**Search among crystals that contain selenium for a target longitudinal speed of sound**

Using PET-MAD-S 1.6 in UPET 0.3.1, we searched among 11 crystals that contain selenium for one whose longitudinal speed of sound is 4.369 km/s, allowing a deviation of 0.050 km/s, and calculated the candidates one by one. For each of the candidates, the volume per atom is available from previous calculations, as shown below.

<table>
<tr><th>candidate</th><th>structure</th><th>volume per atom (Å³)</th></tr>
<tr><td>CdCu3SeS3</td><td>Amm2</td><td>19.607</td></tr>
<tr><td>SnPb3Te2Se2</td><td>R3m</td><td>31.844</td></tr>
<tr><td>Zn3Cd2PbSe6</td><td>Cm</td><td>26.073</td></tr>
<tr><td>K6NbVSe8</td><td>R3</td><td>31.879</td></tr>
<tr><td>ZnSe</td><td>zinc blende</td><td>22.728</td></tr>
<tr><td>Sn2Pb2Te3Se</td><td>C2/m</td><td>32.507</td></tr>
<tr><td>Ge2SeS</td><td>P4/mmm</td><td>21.201</td></tr>
<tr><td>Mg2Cd4HgSe7</td><td>R3m</td><td>28.240</td></tr>
<tr><td>ZnSe</td><td>wurtzite</td><td>22.784</td></tr>
<tr><td>ZnCdSe2</td><td>Pmc2_1</td><td>25.644</td></tr>
<tr><td>Zn6Be4Te6Se3S</td><td>Pm</td><td>23.560</td></tr>
</table>

Within crystals that contain selenium, earlier results show the volume per atom and the longitudinal speed of sound moving in opposite directions for the most part, with a larger volume per atom mostly meaning a lower longitudinal speed of sound, and this informed the order of the search.

The first candidate was ZnCdSe2, whose longitudinal speed of sound came out as 3.883 km/s. This is too low, so we turned next to a crystal with a smaller volume per atom, namely ZnSe (wurtzite), whose volume per atom is 22.784 Å³. It gave 4.326 km/s. The search therefore stopped with this crystal as the one being looked for.